**Finding the pressure at which NaLaZr2O6 (P4/mmm) reaches a wanted mean nearest-neighbour distance**

Using Quantum ESPRESSO with PBE, we search for the pressure at which the mean nearest-neighbour distance of NaLaZr2O6 (P4/mmm) equals 2.2171 Å, allowing 0.0010 Å. Runs can be performed at 0, 2, 4 and 6 GPa, but not at any intermediate setting.

The first calculation, at 0 GPa, yields 2.2261 Å.

The value we have is too high, and pressure usually brings the atoms closer together. This places the next run at 2 GPa, which returns 2.2167 Å.

The run at 2 GPa gives 2.2167 Å and meets the target, so the search ends after two runs.

An interpolation between runs places exactly 2.2171 Å near 1.91 GPa.